This search finds the share of In replaced by Al that gives In3AsP2 (Cm) a lattice parameter a of 22.0389 Å, within 0.0800 Å. Each run is a PBE+D3 calculation in CP2K. No setting other than 0, 33.3, 66.7, 83.3 and 100 % can be run.

Run one, at 33.3 %: 21.4980 Å. This is too low, and a single run does not show which way to go. A second run at 83.3 % gives 20.6796 Å.

A straight line through the last two runs reaches the target at about 0 %. The nearest available setting, 0 %, gives 22.0610 Å. Result: 0 %, giving 22.0610 Å, which meets the target after three runs.